We have 11 films that contain phosphorus and want the one whose ionisation energy is 5.40 eV, give or take 0.04 eV. Using WC in GPAW 26.7.0, we compute the ionisation energy candidate by candidate. Before these calculations, the crystal structures were relaxed with a different method, r2SCAN. The table lists the band gap of each candidate, as known from earlier calculations.

```
candidate         crystal structure    film  band gap (eV)
AlInAsP(100)                 Pmn2_1   4.1 Å           1.84
Ga2InP3(110)                 Cmc2_1  11.6 Å           1.50
GaIn2P3(010)                   Imm2   6.1 Å           0.66
Ga2PN(11-20)                   P3m1   7.0 Å           1.10
Cd2PCl(11-20)                   R3m  10.8 Å           0.84
CaZn2P2(11-20)                P-3m1   6.0 Å           0.79
Ga5As2P3(100)                    C2  17.5 Å           1.05
GaInP2(11-20)                  P3m1  10.0 Å           1.38
Ba2TlPCl2(11-20)              P-6m2   8.9 Å           0.49
B3AsP2(11-20)                  P3m1   8.1 Å           0.52
In3AsP2(11-20)                 P3m1   8.4 Å           1.09
```

The choice is guided by earlier results for films that contain phosphorus, in which those with a larger band gap mostly have a higher ionisation energy. First up is GaIn2P3(010), with an ionisation energy of 5.05 eV. That is too low, so next we take a crystal with a larger band gap: Cd2PCl(11-20), whose band gap is 0.84 eV. It gives 4.93 eV. Cd2PCl(11-20) does not follow the rule of thumb, as its result lies further from the target. So the band gap alone does not settle it, and we continue. Since the result is below the target, we pick Ga2PN(11-20), with a larger band gap of 1.10 eV. Result: 5.35 eV. Since the result is below the target, we pick GaInP2(11-20), with a larger band gap of 1.38 eV. Result: 5.31 eV. Contrary to the tendency, the result for GaInP2(11-20) moves away from the target. Other factors besides the band gap matter, and we go on. Since the result is below the target, we pick Ga2InP3(110), with a larger band gap of 1.50 eV. Result: 5.38 eV. This crystal meets the target, and we stop after five runs.